The question here is at which share of Te replaced by Se the lattice parameter b of BiSbTe3 (single layer) reaches 7.2950 Å, within 0.0200 Å. Calculations with PBEsol in VASP answer it. Keep in mind that we can only run the calculations at 0, 33.3, 50, 83.3 and 100 %, so the answer has to be one of those settings.

I started at 0 %, which gives 7.4412 Å. Starting at an extreme setting has a useful consequence here: the value was too high, so every remaining candidate lies on the same side. The next run used 33.3 % and returned 7.2940 Å. That is close enough to 7.2950 Å, so no further runs were needed. By interpolation between the runs, the setting for exactly 7.2950 Å is about 33.1 %.